**Setting biaxial strain in the (001) plane to obtain a target volume per atom for NbC (rock salt)**

This search looked for the biaxial strain in the (001) plane that brought the volume per atom of NbC (rock salt) to 11.62 Å³, with a tolerance of 0.03 Å³, using revPBE in Quantum ESPRESSO 7.5. Calculations could be carried out only at -1.6, -0.8, 0, +0.8 and +1.6 %.

The first run, at -1.6 %, gave 11.05 Å³. At this point the result was too low. It is known that stretching a crystal usually gives it more volume. The search therefore moved to -0.8 %, which gave 11.19 Å³. A linear estimate from the last two runs put the target at about +1.66 %, so the next run was made at the nearest available setting, +1.6 %. It gave 11.62 Å³. The result lay close enough to the target of 11.62 Å³, so the search stopped here.

The runs are tabulated below in the order in which they were performed.

```
strain (%),volume per atom (Å³)
-1.6,11.05
-0.8,11.19
1.6,11.62
```